The mean nearest-neighbour distance of 12 crystals that contain nitrogen is calculated one candidate after another with PET-OMAD-S in UPET 0.3.1, until one is within 0.020 Å of 2.613 Å.

The mean atomic mass of each candidate is already known and is listed below.

| candidate | structure | mean atomic mass (u) |
|---|---|---|
| Zr2N | rutile | 65 |
| Ti2NbCN2 | P3m1 | 38 |
| Hf2NbN3 | P-3m1 | 82 |
| Sc5AlN6 | R32 | 28 |
| In4As3N | Cmmm | 87 |
| Ga8SbP5N2 | R3m | 54 |
| ZrTiN2 | R-3m | 42 |
| MgGa2SiN4 | I-42m | 31 |
| Al5GaN6 | C2/m | 24 |
| KAg2BN2 | I4/mmm | 49 |
| ZrV2N3 | P-3m1 | 39 |
| YIn3N4 | Pm-3m | 61 |

Earlier results for crystals that contain nitrogen show that those with a higher mean atomic mass mostly have a larger mean nearest-neighbour distance. This was used to guide the choice.

Al5GaN6 is calculated first. Its mean nearest-neighbour distance is 2.028 Å.

The value is under the target. Next is Hf2NbN3, whose mean atomic mass is higher, at 82 u. The result is 2.215 Å.

Too low a value calls for a higher mean atomic mass. The next candidate, In4As3N with 87 u, gives 2.614 Å.

Since the result agrees with 2.613 Å, this crystal is the one that was looked for.